## Share of Se replaced by S required for a target band gap in Bi2TeSe2 (R-3m)

We want to find the share of Se replaced by S that brings the band gap of Bi2TeSe2 (R-3m) to 1.331 eV, within 0.020 eV. The band gap is calculated with r2SCAN+D3(BJ), using VASP 6.6.1. The available settings are limited to 0, 33.3, 66.7, 83.3 and 100 %, and no runs are possible between or beyond them.

The first run, at 83.3 %, gives 1.411 eV. This is too high, and one run alone does not show which way to go, so a second run is made at 66.7 %. It gives 1.339 eV. This is within the tolerance, so the search ends here after two runs.